Matching a wanted ionisation energy among films with (100) faces that contain nitrogen

The question is which of 14 films with (100) faces that contain nitrogen has an ionisation energy of 5.751 eV, within 0.090 eV. The ionisation energy is calculated with r2SCAN in the unnamed code, for one candidate at a time. Earlier calculations give the mean nearest-neighbour distance for every candidate. They are listed below.

```
candidate        crystal structure    film  mean nearest-neighbour distance (Å)
Mg2SbN3(100)                Cmc2_1  15.4 Å                                 2.00
YScInN3(100)                  Imm2  10.0 Å                                 2.16
Lu2Si3N4O3(100)            P-42_1m  11.4 Å                                 1.74
AlIn2BN4(100)                  I-4  11.4 Å                                 1.72
GaAlN2(100)                  P-4m2   7.9 Å                                 1.87
Zn2GaNO2(100)               Cmc2_1   4.8 Å                                 1.90
MgGa2SiN4(100)               I-42m   9.1 Å                                 1.82
SiGeN2O(100)                  P2_1  19.1 Å                                 1.68
YAl4N5(100)                   C2/m   8.7 Å                                 1.96
Hf2N2O(100)                   C2/m  11.1 Å                                 2.08
ZnAlNO(100)                 Pca2_1   5.5 Å                                 1.78
CaPdBN(100)                 P4/nmm  13.1 Å                                 1.83
Al2GaInN4(100)                 I-4  11.3 Å                                 1.88
Sc4AlN5(100)                  I4/m   3.5 Å                                 2.05
```

Earlier work on films with (100) faces that contain nitrogen gives a rule. A larger mean nearest-neighbour distance mostly means a lower ionisation energy. The search follows this rule. The search begins with Sc4AlN5(100), which gives 3.984 eV. This falls short of the target. The next crystal, MgGa2SiN4(100), has a smaller mean nearest-neighbour distance of 1.82 Å. Its result is 6.076 eV. A linear estimate from the last two results places the target near a mean nearest-neighbour distance of 1.86 Å. The closest remaining candidate is GaAlN2(100) (1.87 Å). It gives 5.691 eV. This crystal is the one sought. The search took three runs.